Screening crystals that contain antimony for a specified effective hole mass

Out of 8 crystals that contain antimony, the search looks for one with an effective hole mass of 0.40 mₑ ± 0.03 mₑ. Each candidate is calculated in turn with LAK in VASP. Values of minimum direct gap from earlier calculations are available for all candidates and are shown here.

```
candidate	minimum direct gap (eV)
GaAlSb2 (P-4m2)	0.850
AlGa3Sb4 (Cm)	0.370
Ba2BiSbO6 (C2/m)	3.568
Cs2AgSbBr6 (Fm-3m)	2.392
Cs2AgSbCl6 (Fm-3m)	2.906
TlSbO3 (R-3)	3.226
Sr2BiSbO6 (C2/m)	3.575
Cs2AgSbI6 (Fm-3m)	1.712
```

For crystals that contain antimony, earlier results indicate that minimum direct gap and effective hole mass mostly rise together. Candidates with a larger minimum direct gap are therefore expected to have a larger effective hole mass.

Calculated first, TlSbO3 has an effective hole mass of 0.86 mₑ. To bring the result down, a crystal with a smaller minimum direct gap is chosen, namely Cs2AgSbI6 at 1.712 eV, and it yields 0.34 mₑ. Too low, so the search moves to a larger minimum direct gap. Cs2AgSbBr6, with 2.392 eV, gives 0.39 mₑ. With this result the target of 0.40 mₑ is met within the tolerance, and this crystal is therefore the answer.